**Determination of the biaxial strain in the (001) plane required for a given volume per atom of ZrTiO4 (I-4m2)**

The question is at which biaxial strain in the (001) plane the volume per atom of ZrTiO4 (I-4m2) reaches 13.06 Å³, within 0.01 Å³. It is answered by calculations with r2SCAN in the unnamed plane-wave code. At settings other than -1, 0, +1 and +2 %, no runs could be done.

The calculation at 0 % serves as a starting point and gives 12.86 Å³.

The current result is too low, and stretching a crystal usually gives it more volume. This fixes the side on which the next setting is chosen. At +2 % the calculation gives 13.06 Å³. The deviation from the target is now within the tolerance, and the search is concluded.